Calculations with MACE-MPA-0 in MACE are used to identify which of 14 crystals of space group Pm-3m has a longitudinal speed of sound of 3.92 km/s, within 0.20 km/s. The candidates are treated one at a time. For all candidates, the mean atomic mass is available beforehand. The values are as follows.

```
candidate  mean atomic mass (u)
MgCu3O4                      35
TiIn3N4                      56
Sr3ZnO                       69
Ba3GeO                      100
ZrIn3N4                      61
HfIn3N4                      72
ZrTi3N4                      36
Y4Bi3Sb                     138
Ba4TeSe3                    114
Ni3PbC                       79
Yb4SO3                       97
Pb4Te3S                     155
Zr4C3N                       52
AlIn3Se4                     86
```

Among crystals of space group Pm-3m, a higher mean atomic mass has mostly gone with a lower longitudinal speed of sound in earlier results, and the search makes use of this.

1. The search begins with Ba4TeSe3, which gives 3.62 km/s.
2. This is too low, so a crystal with a lower mean atomic mass is taken next: Ba3GeO, whose mean atomic mass is 100 u. It gives 3.65 km/s.
3. The result lies below the target. Moving to a lower mean atomic mass, the next candidate is Yb4SO3, at 97 u, and it gives 4.03 km/s.

This identifies the crystal sought, after three runs.